### Finding the strain along [110] under uniaxial stress that gives BaIn2 (P4/nmm) a chosen maximum zone-centre phonon frequency without LO shift

For BaIn2 (P4/nmm), we want the strain along [110] under uniaxial stress that gives a maximum zone-centre phonon frequency without LO shift of 130.5 cm⁻¹ within 0.5 cm⁻¹. Calculations with PET-OMAD-S in UPET settle this. Runs are possible only at the following settings: -4.5, -3, -1.5 and 0 %.

The first run, at 0 %, gives 125.0 cm⁻¹.

Starting from an extreme setting gave a value that is too low. That leaves settings on one side only, and the next run, with -3 %, gives 130.5 cm⁻¹.

The result lies within the tolerance, and the search is done after two runs.